# Search among crystals of space group C2/m for a given maximum zone-centre phonon frequency without LO shift

This search goes through 13 crystals of space group C2/m, one at a time, until one shows a maximum zone-centre phonon frequency without LO shift of 282.1 cm⁻¹ within 70.0 cm⁻¹. Method: PBEsol in VASP 6.6.1. Each candidate and its mean nearest-neighbour distance, computed earlier:

| candidate | mean nearest-neighbour distance (Å) |
|---|---|
| TaP2 | 2.4445 |
| Li2CO3 | 1.5453 |
| InSb | 3.2087 |
| Mg2ZnCdS4 | 2.5737 |
| HgSn2C3N6 | 1.4753 |
| Zr4CN3 | 2.2832 |
| In2BiSbS4 | 2.8387 |
| NbWSi4 | 2.6314 |
| Hf4CN3 | 2.2487 |
| KTlO | 2.4478 |
| Zn3CdF8 | 2.0421 |
| NaN3 | 1.5061 |
| AlGaAg2O4 | 2.0648 |

For crystals of space group C2/m, earlier calculations found a lower maximum zone-centre phonon frequency without LO shift mostly where the mean nearest-neighbour distance is larger. The next candidate is picked on that basis.

The first candidate is InSb. Its maximum zone-centre phonon frequency without LO shift comes out as 96.9 cm⁻¹. Since the value is too low, In2BiSbS4 is tried next for its smaller mean nearest-neighbour distance of 2.8387 Å. It gives 218.4 cm⁻¹. Found after two runs: this crystal is within the tolerance of the target value.